Finding the pressure that gives Sr2TaAlO6 (P4/mmm) the right change in volume per atom

This search looks for the pressure that brings the change in volume per atom of Sr2TaAlO6 (P4/mmm) to -3.8 %, to within 0.2 %, using MACE-MPA-0 in MACE. Runs are available at 2, 4, 6 and 8 GPa and at no other settings.

A first calculation at 2 GPa yields -1.2 %. The search began at the edge of the range, where the result turned out too high. That narrowed the options to settings on one side only, and the following run, with 6 GPa, gives -3.4 %.

That moved in the right direction without quite getting there, and a run further on at 8 GPa gives -4.4 %. In the end no setting hits the mark. The neighbouring settings 6 GPa and 8 GPa give results that bracket the target of -3.8 %, yet neither falls within the tolerance. The closer of the two is 6 GPa, at -3.4 %, and a straight line between the two results would reach the target at roughly 6.8 GPa.